We want to know at what pressure the maximum zone-centre phonon frequency without LO shift of ZrSiO4 (I4_1/amd) comes to 1041 cm⁻¹, give or take 5 cm⁻¹. To find out, we run PBEsol in VASP. Runs can only be done at the following settings: 0, 5, 10 and 20 GPa.

At 0 GPa, our first calculation gives 999 cm⁻¹.

The first run used the setting at one end of the range, and its result was too low. That leaves only the settings on one side, so the next run uses 10 GPa, which gives 1054 cm⁻¹.

With the target between the results at 0 GPa and 10 GPa, the next setting is 5 GPa, which gives 1027 cm⁻¹.

Between 5 GPa and 10 GPa there is no further setting to try, and neither of them lands within the tolerance of the target. Of the two, 10 GPa comes closest with 1054 cm⁻¹. If we draw a straight line between the results, 1041 cm⁻¹ is reached at about 7.6 GPa.